**Selecting from crystals of space group R-3m by transverse speed of sound**

Which of 12 crystals of space group R-3m has a transverse speed of sound of 4.66 km/s, within 0.10 km/s? We calculate the transverse speed of sound candidate by candidate with MACE-MPA-0 in MACE.

The mean atomic mass is already known for every candidate. The table lists it:

| candidate | mean atomic mass (u) |
|---|---|
| FeNi2Pt2 | 113 |
| Ge2SeS | 64 |
| Ba2HfNbO6 | 64 |
| NbAlC2 | 36 |
| CaGe2 | 62 |
| Mg2Mn3AlSe8 | 62 |
| Sc2AlGa2N5 | 33 |
| Zr2Hf2SnO10 | 55 |
| Ti5C2N3 | 31 |
| Zn2TeSe | 84 |
| ZnNiSe2 | 71 |
| Al2NiAg | 55 |

Among crystals of space group R-3m, a higher mean atomic mass has mostly gone together with a lower transverse speed of sound in earlier results, and the search makes use of this.

We start with Zr2Hf2SnO10. The calculation gives 3.41 km/s. The result lies below the target. We move to a lower mean atomic mass and choose Sc2AlGa2N5 (33 u), which yields 4.61 km/s. This crystal matches the target of 4.66 km/s, and the search stops after two runs.